I was looking for one among 14 crystals that contain selenium with a mean nearest-neighbour distance of 3.1137 Å, to within 0.0100 Å. Each candidate was calculated in turn in UPET using PET-OMat-S.

The mean atomic mass of each candidate was already known and is listed below.

| candidate | structure | mean atomic mass (u) |
|---|---|---|
| ZnCd5Se6 | C2 | 92 |
| CuSbSe2 | R3m | 86 |
| MgZnSe2 | P6_3mc | 62 |
| Mg2ZnTeSe2 | P-3m1 | 67 |
| MgCdHgSe3 | P3m1 | 96 |
| Mg2Zn2SeS3 | Cm | 44 |
| Mg3SeS2 | P31m | 36 |
| Zn4TeSeS2 | P1 | 67 |
| ZnCdSeS | Pmm2 | 72 |
| Zn3Hg5SeS7 | P3m1 | 94 |
| Hg4TeSe2S | Pm | 140 |
| CdAg2GeSe4 | I-42m | 90 |
| Pb3TeSe2 | Immm | 151 |
| Mg3Pb2SeS4 | Imm2 | 69 |

In earlier results for crystals that contain selenium, the mean nearest-neighbour distance was mostly larger when the mean atomic mass was higher, which I used to pick the next candidate.

First I calculated Mg2ZnTeSe2. Its mean nearest-neighbour distance was 2.7841 Å. Since the value was too low, I went for Hg4TeSe2S, with a higher mean atomic mass of 140 u. It came out at 2.6735 Å. The step to Hg4TeSe2S led away from the target, against expectation, so the mean atomic mass did not tell the whole story. The search continued. Since the value was too low, I went for Pb3TeSe2, with a higher mean atomic mass of 151 u. It came out at 3.1170 Å. Since that was close enough to 3.1137 Å, this crystal was the one sought.